This search covers 9 crystals that contain indium. The target is a transverse speed of sound of 4.09 km/s, within 0.05 km/s, and each candidate gets its own r2SCAN+D3(BJ) run in the unnamed code. Earlier calculations provide the following values of mean nearest-neighbour distance for the candidates.

```
candidate,structure,mean nearest-neighbour distance (Å)
AlInAsP,P3m1,2.467
AgInTe2,I-42d,2.784
GaInN2,R-3m,2.183
In4AsP3,Cm,2.554
Sc3Ga2InN6,R3,2.008
Sc3GaIn2N6,R3,2.040
AlGaInN3,Cc,1.937
Al3Ga2InP6,P31m,2.369
ScGaIn2O6,R3,2.025
```

Earlier results show a trend for crystals that contain indium. A larger mean nearest-neighbour distance usually comes with a lower transverse speed of sound. We choose candidates with this in mind.

The first candidate is ScGaIn2O6. Its transverse speed of sound comes out as 3.52 km/s. The value is below the target. We move to a smaller mean nearest-neighbour distance and try AlGaInN3 (1.937 Å), which gives 4.09 km/s. This crystal fits, and the search is done after two runs.